For GaBSbP (P3m1), we look for the strain along [0001] under uniaxial stress giving a minimum direct gap of 1.190 eV, accepting results within 0.020 eV. The calculations use r2SCAN+D3(BJ) in GPAW 26.7.0. These calculations start from structures that had already been relaxed with PBEsol. The workflow supports runs at the following settings only: -4.5, -3, -1.5 and 0 %.

A first calculation at -3 % returns 0.916 eV. Since the value is too low and one run gives no sense of direction, 0 % is tried next. The result is 1.195 eV. As this falls within the tolerance, the search is complete after two runs.